### Control of the lattice parameter a of Al3In3P2N4 (P3m1) by pressure

The aim was to find the pressure that brings the lattice parameter a of Al3In3P2N4 (P3m1) to 3.460 Å, within 0.004 Å. The calculations used r2SCAN in VASP 6.6.1. Only the settings 0, 3, 6 and 9 GPa can be computed.

The starting point was 9 GPa, which gave 3.437 Å. So far the result is too low. It is known that pressure usually shortens the lattice parameters. The search therefore moves to 3 GPa. There the value is 3.491 Å. Drawing a straight line through the last two results gives about 6.4 GPa for the target. The closest setting available, 6 GPa, gave 3.463 Å. This meets the tolerance. In total, the search required three runs.